### Worked exercise: screening crystals of space group Pmm2 that contain platinum for a given density

The target was a density of 12.9 g/cm³, with a tolerance of 0.1 g/cm³, and the candidates were 15 crystals of space group Pmm2 that contain platinum. Each run used PBEsol in VASP and covered a single candidate. We already had the mean atomic mass for all candidates, as shown in the table.

| candidate | mean atomic mass (u) |
|---|---|
| CoNi2Cu6Pt3 | 95.24 |
| Mn2CoNi4Pt | 74.83 |
| MnFeCoPt | 91.20 |
| Zn3Pt3Bi2 | 149.92 |
| CoCu5AgPt | 84.95 |
| MgZn4In3Pt4 | 117.55 |
| CoCu2Pt2Rh | 113.18 |
| CoNiPtSi3 | 66.16 |
| Fe2Ni5Pt | 75.03 |
| MnFe2Ni5Pt4 | 103.37 |
| CoNi2Pt | 92.85 |
| Ni6PdPt | 81.71 |
| MnCoPdPt5 | 149.46 |
| Fe2Ni4PdPt | 81.00 |
| Zn2Cd3Pt3 | 131.65 |

Earlier data on crystals of space group Pmm2 that contain platinum showed a higher mean atomic mass mostly paired with a higher density. The next candidate was chosen with this in mind. For the first candidate, CoCu5AgPt, the calculation gave 11.4 g/cm³. The value lay below the target, so the search moved to a higher mean atomic mass. For MnFe2Ni5Pt4, with 103.37 u, the calculation gave 13.8 g/cm³. Treating the last two results as lying on a straight line suggested a mean atomic mass of about 96.46 u, so CoNi2Cu6Pt3, with 95.24 u, was calculated next, yielding 13.0 g/cm³. This crystal met the target within the tolerance, and the search ended after three runs.